The question addressed here is at which pressure the band gap of NaBr (rock salt) comes to 4.51 eV within 0.04 eV. Calculations with PBE in VASP provide the answer. Calculations are available only at the settings 0, 2, 4, 6 and 8 GPa.

The search begins at 0 GPa, where the result is 4.08 eV. The value from the first run, made at the end of the available range, is too low. The search accordingly moves to the settings that remain on one side, beginning with 4 GPa, which gives 4.54 eV. With the result inside the tolerance, the search is complete after two runs. The runs, interpolated, indicate that 4.51 eV is met exactly at about 3.74 GPa.